The aim is to find the biaxial strain in the (100) plane at which the minimum direct gap of BaTeCNCl (P2_1/m) equals 2.608 eV to within 0.020 eV. Calculations were performed with PBE in VASP 6.6.1. Calculations are available only at -2.4, -1.2, 0, +1.2 and +2.4 %.

The initial calculation at 0 % yields 2.707 eV. The result lies above the target. A second run at +2.4 %, needed to establish the direction, gives 2.893 eV. From a straight line through the previous two runs, the target is expected at about -1.3 %. The next run was therefore made at -1.2 % and gives 2.610 eV. This is within the tolerance, and the search ends after three runs.